Among 12 crystals of three elements, we look for a bulk modulus of 45 GPa within 10 GPa, calculating one candidate after another with PBE in GPAW 26.7.0. The table lists the mean nearest-neighbour distance for each candidate, taken from earlier calculations.

| candidate | structure | mean nearest-neighbour distance (Å) |
|---|---|---|
| Al4As3P | Pmm2 | 2.44 |
| CsPbF3 | cubic perovskite | 2.65 |
| Si6SnPb | R3m | 2.47 |
| HfSiO4 | Cmmm | 1.87 |
| RuWGe2 | Heusler | 2.68 |
| TaNbC2 | P4/mmm | 2.23 |
| TiNbGe4 | F222 | 2.65 |
| Ta4C3N | Pm-3m | 2.23 |
| RbMnF3 | cubic perovskite | 2.33 |
| Ta3NbP4 | C2 | 2.53 |
| SiGeSn2 | Pmm2 | 2.59 |
| Cs2HF | R-3m | 3.11 |

Earlier results for crystals of three elements show that those with a larger mean nearest-neighbour distance mostly have a lower bulk modulus. This guides the choice of candidates.

First, Si6SnPb: the result is 65 GPa. The result exceeds the target. We move to a larger mean nearest-neighbour distance and take SiGeSn2 (2.59 Å), which yields 50 GPa. The result is close enough to 45 GPa, and this crystal completes the search.